For MgO (rock salt), the biaxial strain in the (001) plane is varied until the volume per atom reaches 9.461 Å³, within 0.020 Å³. Each value comes from LDA in SIESTA. Runs are only possible at the settings 0, +0.8, +1.6 and +2.4 %.

A first run at 0 % yields 9.137 Å³.

The current result is too low, and stretching a crystal usually gives it more volume. The search therefore moves to +0.8 % and obtains 9.243 Å³.

A straight line through the two latest runs hits the target near +2.45 %, so the next run is at +2.4 %. It gives 9.467 Å³.

This meets the target of 9.461 Å³ within tolerance, and the search ends after three runs in total.